At which strain along [110] under uniaxial stress does the band gap of Ba2IClF2 (P4mm) come to 5.439 eV, within 0.004 eV? This was determined from HSE06@PBE calculations in GPAW. The structures used were not relaxed with the present method but had been relaxed earlier with PBEsol. The available settings are limited to -1, -0.5, 0, +0.5 and +1 %.

At 0 %, a value of 5.487 eV is obtained.

Too high a value is obtained. To find the direction, a further run was made at -0.5 %, with a result of 5.463 eV.

A straight line through the last two runs reaches the target at about -1.00 %. The nearest available setting is -1 %, which gives 5.439 eV.

The target of 5.439 eV is thus met within tolerance, and the search stops here.